## Target ionisation energy among sheets that contain zirconium

Among 13 sheets that contain zirconium, one with an ionisation energy of 6.184 eV, within 0.040 eV, was sought. Each candidate was calculated in turn with PBE+D3(BJ) in GPAW 26.7.0.

Earlier calculations had already given the mean nearest-neighbour distance of every candidate. These values are listed below.

| candidate | form | mean nearest-neighbour distance (Å) |
|---|---|---|
| ZrHfTiSe6 | single layer | 2.603 |
| ZrHf4S10 | 2 layers | 2.544 |
| Zr2HfSnSe8 | single layer | 2.668 |
| ZrS2 | parallel, S over S | 2.557 |
| Zr2HfSe6 | 2 layers | 2.674 |
| ZrSe3 | single layer | 2.558 |
| ZrTi2SnS8 | single layer | 2.450 |
| Zr3Se2S4 | 2 layers | 2.582 |
| Zr2Hf3S10 | single layer | 2.548 |
| ZrSn2S6 | single layer | 2.566 |
| ZrHf2Se2S4 | 2 layers | 2.570 |
| ZrBrN | parallel, Br over N | 2.386 |
| ZrHfSe2S2 | 2 layers | 2.587 |

For sheets that contain zirconium, a larger mean nearest-neighbour distance had mostly gone with a lower ionisation energy in earlier results, and this was used to decide which candidate to try.

The first candidate was ZrHfTiSe6, with an ionisation energy of 5.268 eV.

The value was below the target. A smaller mean nearest-neighbour distance was needed, and ZrTi2SnS8, at 2.450 Å, gave 6.187 eV.

This was the crystal that was sought, and the search stopped after two runs.